This section asks which share of In replaced by Ga gives Sc4AlIn3N8 (Cm) a formation energy of −1.42 eV/atom, within 0.01 eV/atom, and answers it with PET-MAD-S 1.6+D3(BJ) calculations in UPET 0.3.1. Calculations can be done at 0, 33.3, 66.7 and 100 % and at no other setting.

Starting at 33.3 %, the result is −1.34 eV/atom.

The result exceeds the target, and a single run gives no direction. A second run at 66.7 % yields −1.38 eV/atom.

The last step went the right way but not far enough, so the next run is at 100 %, further on. It gives −1.42 eV/atom.

The result lies close enough to −1.42 eV/atom, so the search stops after three runs.